Among 11 crystals that contain cadmium, we want one with a formation energy of -0.892 eV/atom, give or take 0.030 eV/atom. The calculations use PBEsol in Quantum ESPRESSO and treat one candidate per run.

Earlier calculations have already provided the volume per atom of these candidates. They are listed here.

```
candidate          volume per atom (Å³)
CdO (zinc blende)                 16.26
MgCd2Hg3O6 (Cm)                   16.04
ZnCd3Se4 (Pmm2)                   26.59
BeCd4Te5 (R3m)                    31.88
Zn3CdS4 (P3m1)                    20.48
Nb6InCd (Pm-3)                    18.02
Mg2ZnCdSe4 (C2/m)                 20.33
MgCdHg2Te4 (Pm)                   34.34
LiCdHg6 (P4/mmm)                  21.47
Zn3Cd2Te4Se (R3m)                 29.21
Mg4Cd3O7 (Imm2)                   13.58
```

The search is guided by a trend seen in earlier results for crystals that contain cadmium. Those with a larger volume per atom mostly also have a higher formation energy.

The search begins with ZnCd3Se4, whose formation energy is -0.575 eV/atom. The result is above the target. We move to a crystal with a smaller volume per atom, LiCdHg6 at 21.47 Å³, and obtain -0.126 eV/atom. Against the rule of thumb, LiCdHg6 takes us further from the target. Clearly other factors matter besides the volume per atom, so the search continues. Since the value is too high, we pick Mg4Cd3O7, whose volume per atom is smaller at 13.58 Å³. The calculation gives -1.936 eV/atom. A straight line through the last two results puts the target at a volume per atom of about 18.13 Å³. Of the candidates left, Nb6InCd comes nearest (18.02 Å³), and it gives 0.078 eV/atom. Fitting a straight line to the last two results places the target at a volume per atom of about 15.88 Å³. MgCd2Hg3O6, at 16.04 Å³, is the closest of those left, and its result is -0.873 eV/atom. Its result is within the tolerance, so the search stops here with this crystal as the answer.